**Which of the crystals of four elements has the formation energy we want?**

Our task is to find, among 15 crystals of four elements, a crystal whose formation energy is −2.29 eV/atom, within 0.10 eV/atom. We use SevenNet-0 in SevenNet 0.13.0 and calculate one candidate after another. Earlier calculations give us the mean nearest-neighbour distance of every candidate, listed here:

<table>
<tr><th>candidate</th><th>structure</th><th>mean nearest-neighbour distance (Å)</th></tr>
<tr><td>Mg6Cd2CN</td><td>P4/mmm</td><td>2.38</td></tr>
<tr><td>Zr4TiC2N3</td><td>I4/mmm</td><td>2.23</td></tr>
<tr><td>TaVCN</td><td>P3m1</td><td>2.14</td></tr>
<tr><td>ZnCd2HgS4</td><td>Cm</td><td>2.46</td></tr>
<tr><td>K2BiSbF12</td><td>Cmmm</td><td>2.07</td></tr>
<tr><td>Ti4MoCN4</td><td>Imm2</td><td>2.11</td></tr>
<tr><td>Al3GaAs2P2</td><td>Pm</td><td>2.40</td></tr>
<tr><td>Hf2Ti2NbN5</td><td>Imm2</td><td>2.19</td></tr>
<tr><td>LaNbInC</td><td>P6_3mc</td><td>2.53</td></tr>
<tr><td>BaSrHf2O6</td><td>I-42m</td><td>2.23</td></tr>
<tr><td>HfSi2SnO8</td><td>Immm</td><td>1.85</td></tr>
<tr><td>Fe5CoNiPt</td><td>P4/mmm</td><td>2.52</td></tr>
<tr><td>PdPt2IrSi4</td><td>Pm</td><td>2.43</td></tr>
<tr><td>YScAl2As4</td><td>I4/mmm</td><td>2.73</td></tr>
<tr><td>HfCd2SnO6</td><td>Cm</td><td>2.08</td></tr>
</table>

Earlier results for crystals of four elements show that those with a larger mean nearest-neighbour distance mostly have a higher formation energy. We use this to guide our choice. Our first candidate, YScAl2As4, gives −0.76 eV/atom. Too high. So we look for a smaller mean nearest-neighbour distance and choose Mg6Cd2CN, at 2.38 Å. Its result is −0.10 eV/atom. The result for Mg6Cd2CN moved away from the target, against the rule of thumb. So the mean nearest-neighbour distance does not decide everything here, and we carry on with the search. We are above the target, which points to a smaller mean nearest-neighbour distance. The next candidate is HfSi2SnO8, with a mean nearest-neighbour distance of 1.85 Å, and it gives −2.49 eV/atom. We are below the target, which points to a larger mean nearest-neighbour distance. The next candidate is K2BiSbF12, with a mean nearest-neighbour distance of 2.07 Å, and it gives −2.36 eV/atom. That is the crystal we wanted. The search ends here.